## Screening crystals of space group Pnnm for a given shear modulus

Using CP2K with PBE, we calculate the shear modulus of 9 crystals of space group Pnnm one by one until one comes to 36.05 GPa, within 3.00 GPa.

Below is the volume per atom of each candidate, as obtained in earlier calculations.

```
candidate  volume per atom (Å³)
RuSb2                    22.317
RuAs2                    17.323
RuSe2                    18.928
OsSe2                    19.003
IrTe2                    25.319
RuP2                     14.809
OsP2                     14.922
PtAs2                    19.335
FeP2                     12.791
```

In earlier results for crystals of space group Pnnm, the volume per atom and the shear modulus mostly moved in opposite directions, with a larger volume per atom matching a lower shear modulus. This informs which candidate comes next.

We begin with RuSe2, which gives 82.31 GPa. This is too high, so the next candidate has a larger volume per atom: RuSb2, with 22.317 Å³. It gives 77.26 GPa. To bring the value down, the next candidate has a larger volume per atom. This is IrTe2 at 25.319 Å³, giving 36.96 GPa. The result is close enough to 36.05 GPa, and this crystal completes the search.